### A target minimum direct gap among crystals that contain aluminium

The task is to find which of 10 crystals that contain aluminium has a minimum direct gap of 1.06 eV, within 0.10 eV. The minimum direct gap is calculated with PBEsol in Quantum ESPRESSO 7.5, one candidate at a time. The following table gives, for each candidate, the volume per atom obtained in earlier calculations.

| candidate | structure | volume per atom (Å³) |
|---|---|---|
| Al2GaSb3 | Imm2 | 28.9 |
| YScAl2O6 | R3 | 9.9 |
| Al2CO | P-4m2 | 11.1 |
| YAl4GaN6 | P3m1 | 11.7 |
| Al2GaP3 | I-4m2 | 20.3 |
| CaHfAl2O6 | Imm2 | 9.9 |
| ScAl2InSe6 | Cm | 23.6 |
| Y2AlGaO6 | Cm | 12.0 |
| Sc2AlGaSe6 | Cm | 22.7 |
| AlBN2 | Pmc2_1 | 8.1 |

Earlier results for crystals that contain aluminium show that those with a larger volume per atom mostly have a smaller minimum direct gap. This guides the choice of the next candidate.

First we calculate YScAl2O6, which gives 4.82 eV.

Since the value is too high, the next candidate is Al2GaSb3, with a larger volume per atom of 28.9 Å³. Its result is 0.92 eV.

To bring the value up, we move to a smaller volume per atom and take ScAl2InSe6, at 23.6 Å³. The calculation gives 1.07 eV.

This crystal is therefore the one we were looking for.